Which of the crystals that contain cadmium has the wanted shear modulus

We have 12 crystals that contain cadmium. We want one whose shear modulus is 26.7 GPa, give or take 2.0 GPa. Candidates are calculated one by one with SevenNet-l3i5 in SevenNet.

Earlier calculations give the formation energy of each candidate. They are listed below.

| candidate | structure | formation energy (eV/atom) |
|---|---|---|
| ZnCdHgS3 | Imm2 | -0.5162 |
| Zn2Cd2Te3Se | R3m | -0.5064 |
| CdAuSn2 | P-6m2 | -0.0674 |
| Sc3AlCd2O8 | R-3m | -2.7135 |
| Mg2Cd2SeS3 | P3m1 | -0.9999 |
| CdGe2Te3 | P-3m1 | -0.1403 |
| MgZnCd2Te4 | P3m1 | -0.5612 |
| CdCS3 | R-3c | 0.0073 |
| MgCd3O4 | Pm-3m | -1.3448 |
| Cd5Se4S | R3m | -0.6303 |
| Cd4TeSeS2 | Cm | -0.5716 |
| MnCdTe2 | P4/mmm | -0.1702 |

Earlier work on crystals that contain cadmium helps here. In those crystals, the shear modulus mostly falls as the formation energy rises. So we pick candidates accordingly.

Our first choice is CdCS3. The calculation gives 8.2 GPa. Too low. The next candidate should have a lower formation energy. We take Mg2Cd2SeS3 (-0.9999 eV/atom), which gives 16.1 GPa. This is below the target. Next comes MgCd3O4, whose formation energy is lower: -1.3448 eV/atom. It gives 50.0 GPa. Consider where the search has led. The rule we followed, together with the results, puts the formation energy of the wanted crystal between -1.3448 eV/atom and -0.9999 eV/atom. We have no untried candidate in that range, so the search stops. Of all the results, that of Mg2Cd2SeS3 came nearest, at 16.1 GPa.